Among 15 crystals of space group Amm2 that contain chlorine, we want the one whose volume per atom lies within 0.700 Å³ of 30.236 Å³. We calculate the volume per atom for one candidate at a time with PET-MAD-S 1.6, using UPET. Each candidate's mean atomic mass is known beforehand and appears in the table below.

| candidate | mean atomic mass (u) |
|---|---|
| K2PdBr3Cl | 66 |
| CsPbCl3 | 89 |
| Cs2Pb2Cl5F | 88 |
| Cu2BrCl | 61 |
| Ag2BrCl | 83 |
| Li5PS4Cl2 | 22 |
| Ag5PS4Cl2 | 64 |
| K2PdBrCl3 | 53 |
| CsRbSr2Cl6 | 61 |
| Cs2Sn2Br3Cl3 | 85 |
| Cs2Pb2Br3Cl3 | 103 |
| Sr2Bi2BrClO4 | 77 |
| In5PS4Cl2 | 67 |
| K5PS4Cl2 | 35 |
| CsK2NaCl4 | 47 |

In earlier results for crystals of space group Amm2 that contain chlorine, candidates with a higher mean atomic mass mostly showed a larger volume per atom. That trend guides the selection here.

The first candidate is CsRbSr2Cl6, and its volume per atom comes out at 33.427 Å³. Too high. We move to a crystal with a lower mean atomic mass, namely K2PdBrCl3 (53 u), which gives 30.202 Å³. This crystal falls within the tolerance of the target, so the search ends with it.